**Pressure and the density of ZnSnO3 (C2/m)**

The aim is to find the pressure for which ZnSnO3 (C2/m) has a density of 6.60 g/cm³, to within 0.01 g/cm³. Calculations with rigid-ion Morse, carried out in LAMMPS, serve this purpose. Calculations can be performed only at the following settings: 0, 1.5, 3 and 6 GPa.

The search begins at 0 GPa, where the result is 6.36 g/cm³. The result so far is too low. The relation that pressure raises the density determines the side on which the search continues, and the calculation at 3 GPa yields 6.48 g/cm³. According to a linear estimate from the last two runs, the target lies at about 6.0 GPa. The calculation is carried out at 6 GPa, the nearest available setting, and produces 6.60 g/cm³. This agrees with the target within the tolerance, so no further calculation is required.